**Finding a crystal with the required density among crystals of three elements**

We seek, among 10 crystals of three elements, one with a density of 5.048 g/cm³ (tolerance 0.100 g/cm³). Candidates are calculated one by one with optB86b-vdW in VASP 6.6.1.

The table gives the known mean atomic mass of each candidate.

```
candidate,mean atomic mass (u)
ZrGeO4 (P-4m2),38
NaHF2 (R-3m),15
SrTiO3 (cubic perovskite),37
YHSe (P-6m2),56
Pd3IrSi4 (Pm),78
SnSeS (P3m1),77
GeSb2Te4 (R3m),118
BaAgBi (P6_3/mmc),151
Ga2TeSe (R3m),87
AlIn3As4 (Cm),84
```

Earlier results suggest that, for crystals of three elements, a higher mean atomic mass usually comes with a higher density, so we choose accordingly. The first candidate is BaAgBi. Its density comes out at 7.718 g/cm³. The value is too high. Moving to a lower mean atomic mass, Ga2TeSe (87 u) gives 5.216 g/cm³. A linear estimate from the last two results gives a mean atomic mass of roughly 83 u. The closest remaining candidate is AlIn3As4, at 84 u, which gives 5.082 g/cm³. This is the crystal we were looking for, so the search ends here.